At which thickness of a film with (001) faces does the band gap of MgTa2O6 (P4_2/mnm) reach 1.529 eV, within 0.060 eV? We answer this with PBEsol calculations in VASP 6.6.1. Runs can be carried out at 4.6, 9.2, 13.8 and 18.4 Å but not in between or beyond these settings.

The first run, at 13.8 Å, gives 2.626 eV. This is too high, and a single run does not show which way to go, so a second run follows at 18.4 Å. It gives 2.640 eV. The last step went the wrong way, so the next run is at 9.2 Å, on the other side. It gives 2.575 eV. The step helped, though not enough. Continuing to 4.6 Å gives 1.534 eV. This is close enough to the target of 1.529 eV, within the tolerance, and the search ends after four runs.